The strain along [0001] under uniaxial stress giving Al5GaN6 (P3m1) a transverse strain of -0.421 % (within 0.050 %) is sought. Each run uses LDA in CP2K. Runs are available only at -2.4, -1.2, +1.2 and +2.4 %.

Run 1, at +1.2 %: -0.222 %. +2.4 % was chosen next because a crystal that is stretched in one direction usually shrinks across it and the value so far is too high. It gives -0.423 %. This is within the tolerance around the target of -0.421 %, so the search ends here after two runs. Interpolated setting for exactly -0.421 %: about +2.39 %.